The biaxial strain in the (001) plane at which GaP (zinc blende) reaches a given minimum direct gap

The runs below search for the biaxial strain in the (001) plane that gives GaP (zinc blende) a minimum direct gap of 1.805 eV, allowing 0.030 eV either way. They were done with revPBE in ABINIT 10.8.3. The calculations use structures that had first been relaxed with PBEsol. Calculations exist at -2.4, -1.2, 0, +1.2 and +2.4 %. Settings in between were not run.

The first setting tried is 0 %, and the result is 1.981 eV. The result lies above the target. To learn which way to go, a second run is made at -2.4 %, giving 2.105 eV. A linear estimate from the last two runs gives about +3.4 %. The next run is therefore at +2.4 %, the nearest available setting, and the result is 1.604 eV. Since the results at 0 % and +2.4 % lie on either side of the target, a run is made at +1.2 % in between. The result is 1.792 eV. That lies close enough to the target of 1.805 eV, so no further runs are needed. By interpolation between the runs, the setting that gives exactly 1.805 eV is about +1.12 %.